The task here is to find the biaxial strain in the (0001) plane at which Ge3Sn (R3m) has an in-plane stress of -0.282 GPa, allowing 0.060 GPa either way. The calculations use SevenNet-0 in SevenNet. The settings at which I am able to carry out runs are -1, -0.5, +0.5 and +1 %.

I begin at -1 %, which gives -0.531 GPa.

My result is too low at this point. Since more stretching needs more tensile stress, the next setting should be +0.5 %. It gives 0.308 GPa.

The linear estimate from the last two runs puts the target at about -0.55 %. The nearest setting I can use is -0.5 %, and there I get -0.249 GPa.

This is within the tolerance, so the search ends here.